**Band gap of ZrSO (P4/nmm) as a function of biaxial strain in the (110) plane**

ZrSO (P4/nmm): the biaxial strain in the (110) plane that gives a band gap of 0.61 eV within 0.01 eV is sought. Each run uses LDA in GPAW. All structures were relaxed with r2SCAN before these calculations. We can compute at -3.6, -2.4, -1.2 and 0 %, and at no setting in between.

At -1.2 % the result is 0.67 eV.

The value is above target. To find the direction, a second run at -2.4 % gives 0.63 eV.

Moving further in the same direction, to -3.6 %: 0.61 eV.

That meets the target of 0.61 eV within tolerance. Search closed after three runs.